Which of 8 point defects in crystals that contain arsenic has a change in volume per atom of -0.464 %, within 0.100 %, is determined with PBE in GPAW 26.7.0, the change in volume per atom being calculated for one candidate at a time.

Earlier calculations give the following values of the distance to the site's neighbours for the candidates.

```
candidate  crystal structure                      defect  mean distance to neighbours (Å)
GaIn5As6                  Pm                    8.33% Se                            2.764
Ga4InAs5                 R3m  Be-doped, cell of 30 atoms                            2.319
Ga3BiAs2                  Cm  Zn-doped, cell of 24 atoms                            2.572
AlBAs2                 P-4m2                    6.25% Si                            2.432
In4As3P                 Cmm2                    16.7% Sn                            2.801
AlGaSbAs                P3m1                      25% Si                            2.446
GaInAs2                 P3m1   S-doped, cell of 36 atoms                            2.620
CeAsS                 P4/nmm                      25% Se                            2.925
```

The choice is guided by earlier results for point defects in crystals that contain arsenic, in which those with a larger distance to the site's neighbours mostly have a larger change in volume per atom.

1. The search starts with Be-doped Ga4InAs5, giving -2.737 %.
2. The result falls short of the target, and a candidate with a larger distance to the site's neighbours is therefore chosen, namely Zn-doped Ga3BiAs2 (2.572 Å). It yields -0.702 %.
3. A distance to the site's neighbours of about 2.602 Å is estimated for the target by a straight line through the last two points. S-doped GaInAs2, with 2.620 Å, comes nearest and yields 0.018 %.

The search was stopped after three runs. A distance to the site's neighbours between 2.572 Å and 2.620 Å is indicated for the wanted crystal, but none of the remaining candidates lies in that interval. The nearest value, -0.702 %, was found for Zn-doped Ga3BiAs2.